# A target surface energy sought across films that contain indium

The question considered is which of 10 films that contain indium reaches a surface energy of 0.27 J/m², with a tolerance of 0.03 J/m². The surface energy is computed candidate by candidate, with MACE-MPA-0 in MACE 0.3.16.

Each candidate's mean nearest-neighbour distance has already been calculated. The values are given in the table below.

```
candidate,crystal structure,film,mean nearest-neighbour distance (Å)
In2NiCu2Au(11-20),P3m1,8.8 Å,2.6261
In5P3N2(11-20),R3m,7.8 Å,2.2898
GaInCu2O4(11-20),P-3m1,7.8 Å,1.9064
ScZnInO4(11-20),R3m,5.2 Å,1.9955
Sc2InN3(100),C2/m,13.6 Å,2.2347
GaIn2Sb2As(010),Cm,4.5 Å,2.5919
InBi(110),zinc blende,11.9 Å,2.9354
InTe(10-10),NiAs type,7.5 Å,3.0759
Al2In3As2P3(11-20),R3m,6.2 Å,2.4611
In2Si2O7(110),C2/m,15.4 Å,1.7355
```

The choice of candidate is guided by earlier results for films that contain indium: where the mean nearest-neighbour distance is larger, the surface energy is mostly lower.

Calculated first, Al2In3As2P3(11-20) has a surface energy of 0.56 J/m². As the result exceeds the target, the next candidate should have a larger mean nearest-neighbour distance. InTe(10-10), with 3.0759 Å, yields 0.16 J/m². On a straight line through the last two points, the target corresponds to a mean nearest-neighbour distance of approximately 2.9068 Å. The nearest remaining crystal, InBi(110) (2.9354 Å), gives 0.27 J/m². This crystal is the one that was sought, and the search ends here.